# Density of WMoN2 (P6_3/mmc) as a function of strain along [1-100] under uniaxial stress

The target is a density of 12.771 g/cm³ for WMoN2 (P6_3/mmc), within 0.008 g/cm³. The setting to vary is the strain along [1-100] under uniaxial stress. Each run uses MACE-MPA-0 in MACE 0.3.16. We can run the calculation at 0, +1, +2 and +3 % only.

We begin at 0 % and get 12.882 g/cm³. The result is too high. Recall that stretching a crystal usually lowers its density. We therefore try +1 % and get 12.827 g/cm³. A linear estimate from the last two runs gives about +2.0 %. The closest setting we can use is +2 %. The result is 12.771 g/cm³. The value lies within the tolerance, so we stop.